Question: at which biaxial strain in the (100) plane does the band gap of MgTiGeO5 (Amm2) reach 4.38 eV, within 0.03 eV? Calculations with HSEsol in the unnamed plane-wave code are used to answer it. The structures used here come from a prior relaxation with PBEsol. Only the settings 0, +1.5, +3 and +4.5 % are accessible to the calculations.

Run 1 is made at +1.5 %. Result: 4.23 eV. The value is too low. With a single run the direction is unknown, so a second run follows at 0 %, giving 4.38 eV. That lies within the tolerance, so no further run is needed. Total: two runs.